Which of 10 crystals of space group P-6m2 has a minimum direct gap of 1.043 eV, within 0.040 eV? The minimum direct gap is calculated with rVV10 in VASP, one candidate at a time. Table: formation energy for each candidate, taken from earlier calculations.

| candidate | formation energy (eV/atom) |
|---|---|
| W3MoO8 | −2.016 |
| AlB5N6 | −0.825 |
| WMo3S8 | −0.946 |
| W3MoSe8 | −0.483 |
| W3MoTe8 | −0.016 |
| WMoTe4 | −0.068 |
| AlBP2 | 0.356 |
| ZnSnS2 | −0.542 |
| BePbS2 | −0.582 |
| W3MoS8 | −0.910 |

Earlier results hold a useful trend for crystals of space group P-6m2. Their minimum direct gaps mostly fall as their formation energies rise, so a higher formation energy points to a smaller minimum direct gap, and this guides the choice. Starting with ZnSnS2, the minimum direct gap comes out as 0.462 eV. The value falls short of the target. A crystal with a lower formation energy is next, WMo3S8 with −0.946 eV/atom, and it gives 1.411 eV. Linear estimate for the formation energy: about −0.789 eV/atom. The nearest remaining candidate, AlB5N6 at −0.825 eV/atom, gives 3.292 eV. The result for AlB5N6 moved away from the target, against the rule of thumb. So the formation energy is not all that counts, and the search goes on. Since the value lies above the target, the search moves to a higher formation energy and takes BePbS2 (−0.582 eV/atom), which yields 1.059 eV. This crystal is the one sought, and the search ends.